### Screening of crystals of three elements for minimum direct gap

This memo describes a search among 16 crystals of three elements for one with a minimum direct gap of 1.67 eV, within 0.10 eV. Candidates are calculated one by one with rev-vdW-DF2 in CP2K 2026.2.

The table below lists the mean nearest-neighbour distance of each candidate, as known from earlier calculations.

| candidate | structure | mean nearest-neighbour distance (Å) |
|---|---|---|
| Ga2AsP | Pmn2_1 | 2.4076 |
| TiSiC2 | R3m | 1.9368 |
| PbBi4Te7 | P-3m1 | 3.1797 |
| Na2HgO2 | I4/mmm | 2.1483 |
| CsCuCl2 | P4/nmm | 2.6433 |
| AlCuO2 | P6_3/mmc | 1.8994 |
| K2PtF6 | P-3m1 | 2.1596 |
| GeSnTe2 | R3m | 2.9991 |
| ZrSi5N8 | I-4 | 1.7663 |
| GeSnS2 | R3m | 2.7135 |
| Rb2PdF6 | Fm-3m | 2.1902 |
| AlGa2P3 | P3m1 | 2.3796 |
| Cd2TeSe | P-4m2 | 2.7411 |
| ScGaO3 | R3m | 2.0448 |
| CsCu2Cl3 | Cmcm | 2.5254 |
| AlInAs2 | P-4m2 | 2.5364 |

Within crystals of three elements, earlier results show a smaller minimum direct gap for most of those with a larger mean nearest-neighbour distance. This serves as a guide in choosing among the candidates. The initial candidate is Cd2TeSe, which gives 0.28 eV. To raise the result, the next crystal has a smaller mean nearest-neighbour distance: Na2HgO2, at 2.1483 Å. Its calculation gives 1.82 eV. A straight line through the last two results puts the target at a mean nearest-neighbour distance of about 2.2060 Å. Of the remaining candidates, Rb2PdF6 comes nearest (2.1902 Å), and it gives 2.20 eV. Against the expected tendency, Rb2PdF6 gives a result further from the target. The mean nearest-neighbour distance evidently does not determine the outcome on its own, and the search proceeds. To lower the result, the next crystal has a larger mean nearest-neighbour distance: Ga2AsP, at 2.4076 Å. Its calculation gives 0.62 eV. The result lies below the target, so AlGa2P3 is taken next because of its smaller mean nearest-neighbour distance of 2.3796 Å. It gives 1.65 eV. The crystal sought has thus been found after five runs.